On the pressure required for a given lattice parameter a of CoSb6Te2 (P-62m)

The aim is to find the pressure at which the lattice parameter a of CoSb6Te2 (P-62m) equals 8.111 Å, within a tolerance of 0.006 Å. The calculations use LDA in the unnamed plane-wave code. The set of settings at which calculations were possible is limited to 0, 1, 2, 3 and 4 GPa.

The starting point is 3 GPa, for which the calculation returns 8.127 Å. The value obtained so far is too high. Since pressure usually shortens the lattice parameters, the next run uses 4 GPa, which gives 8.097 Å. Between the adjacent settings 3 GPa and 4 GPa the result passes the target of 8.111 Å, but neither lies within the tolerance. The nearest result is that of 4 GPa, namely 8.097 Å. By linear interpolation, the target would be reached at about 3.5 GPa.